Let's search 10 films with (100) faces for one whose minimum direct gap comes to 1.213 eV, within 0.090 eV, calculating one candidate at a time with LDA in VASP. From earlier calculations we already know the mean nearest-neighbour distance of each candidate:

```
candidate         crystal structure    film  mean nearest-neighbour distance (Å)
Al2InAs3(100)                 I-4m2   4.1 Å                               2.4205
HfSnO4(100)                    Cmmm  13.4 Å                               2.0088
Zn5TeS4(100)                  I-4m2   7.7 Å                               2.2857
Sc2GeTe2Se2(100)               Imm2   5.6 Å                               2.5908
CO2(100)                   P4_12_12   8.0 Å                               1.3046
Li3ICl2(100)                 I4/mmm   3.9 Å                               2.4045
Ag2HgSiTe4(100)               I-42m  12.4 Å                               2.5817
Sr2HfTiO6(100)                 I4/m  11.1 Å                               2.0271
GaInSb2(100)                 Pmn2_1   4.4 Å                               2.6263
NaAlSi(100)                  P4/nmm   4.1 Å                               2.5665
```

Because earlier results for films with (100) faces show a larger mean nearest-neighbour distance mostly paired with a smaller minimum direct gap, the mean nearest-neighbour distance guides which candidate to try. The first candidate is HfSnO4(100), and it gives 1.636 eV. The result exceeds the target, and the search turns to a larger mean nearest-neighbour distance. The choice is Sr2HfTiO6(100), at 2.0271 Å, which yields 3.034 eV. So Sr2HfTiO6(100) is a step the wrong way, which tells us there's more to this than the mean nearest-neighbour distance. Since the value is above the target, GaInSb2(100) is chosen for its larger mean nearest-neighbour distance (2.6263 Å). Result: 1.215 eV. So the search is over, since this crystal is the one being looked for.